## Sheets that contain tin with a specified electron affinity

The task is to find, among 9 sheets that contain tin, one with an electron affinity within 0.020 eV of 5.330 eV. Each candidate requires a separate HSE06@PBE calculation in GPAW. Structures: relaxed with r2SCAN+D3(BJ) prior to these calculations.

For each candidate, the band gap is available from earlier calculations. The values are these:

| candidate | form | band gap (eV) |
|---|---|---|
| ZrHfSn2S8 | 2 layers | 2.194 |
| GeSn3Se8 | 2 layers | 0.967 |
| HfSn3S8 | 2 layers | 1.809 |
| ZrSn3S8 | 2 layers | 1.768 |
| SnO | single layer | 3.410 |
| SnSe2 | single layer | 1.460 |
| ZrSn2S6 | single layer | 1.941 |
| SnS2 | 4 layers | 2.363 |
| HfSn2S6 | 2 layers | 1.879 |

Earlier results for sheets that contain tin show that those with a larger band gap mostly have a smaller electron affinity. This guides the choice of the next candidate.

1. ZrHfSn2S8 is calculated first. Its electron affinity is 4.997 eV.
2. The result falls short of the target. The next candidate has a smaller band gap: ZrSn2S6 (1.941 eV), giving 5.291 eV.
3. From a straight line through the two latest results, the band gap sought is about 1.907 eV, so HfSn2S6, whose band gap of 1.879 eV is nearest among those remaining, is calculated next. It gives 5.317 eV.

The tolerance is met, and this crystal is the one looked for. The search took three runs.